## Which strain along [010] under uniaxial stress yields the wanted volume per atom for ScInN2 (Cm)

Runs with BLYP in SIESTA 5.4.2 search for the strain along [010] under uniaxial stress that brings the volume per atom of ScInN2 (Cm) to 12.83 Å³, within 0.01 Å³. The available settings are -2.25, -1.5, -0.75 and 0 %, and nothing in between can be run.

A first calculation at 0 % returns 12.88 Å³. Because stretching a crystal usually gives it more volume, a value that is too high calls for a move toward -1.5 %. There the result is 12.77 Å³. A straight line through the last two runs reaches the target near -0.68 %. The nearest available setting is -0.75 %, which gives 12.83 Å³. Close enough to 12.83 Å³. The search stops after three runs.